Using rSCAN in GPAW, we seek the biaxial strain in the (0001) plane for which the band gap of AlInO3 (P6_3/mmc) comes to 2.940 eV, allowing a tolerance of 0.008 eV. Before these calculations, the structures had been relaxed with PBEsol. Because the runs could be performed only at -0.5, 0, +0.5 and +1 %, the search for the wanted value is restricted to these settings.

The first run, at 0 %, gives 2.995 eV. This is too high, and a single run does not show which way to go, so a second run is made at +1 %. It gives 2.893 eV. The straight line through the two latest points crosses the target at about +0.54 %, and the nearest available setting, +0.5 %, yields 2.944 eV. The result falls within the tolerance, which ends the search after three runs.